Task: among 11 crystals that contain strontium, find one with a formation energy of -3.03 eV/atom (tolerance 0.10 eV/atom). Method: MACE-MPA-0, in MACE, one candidate per run. Earlier calculations give the following values of volume per atom for the candidates.

```
candidate               volume per atom (Å³)
Sr2Cu3I2O4 (I4/mmm)                    20.34
SrNbO3 (P4/mbm)                        13.46
SrTi2PbO6 (I4mm)                       12.72
SrTiO3 (R-3c)                          12.25
Sr4RhSbO8 (C2/m)                       14.77
SrMnSn2 (I4/mmm)                       28.62
SrIrPb2O6 (Fm-3m)                      15.83
Ba2SrCaTi4O12 (I4/mmm)                 12.55
SrZr2PbO6 (Cmmm)                       14.54
SrSc2HfO6 (P4/mmm)                     12.93
BaSrCu2Ge6 (Amm2)                      21.43
```

Among crystals that contain strontium, a larger volume per atom has mostly gone with a higher formation energy in earlier results. The choice of candidate follows this trend.

For Sr4RhSbO8, the first candidate, the formation energy is -2.32 eV/atom. The result exceeds the target. Next: SrTiO3, whose volume per atom is smaller (12.25 Å³). Result: -3.30 eV/atom. Linear estimate from the last two results: volume per atom about 12.94 Å³. Closest remaining candidate: SrSc2HfO6, at 12.93 Å³. Result: -2.99 eV/atom. This meets the target of -3.03 eV/atom, so the search ends with this crystal.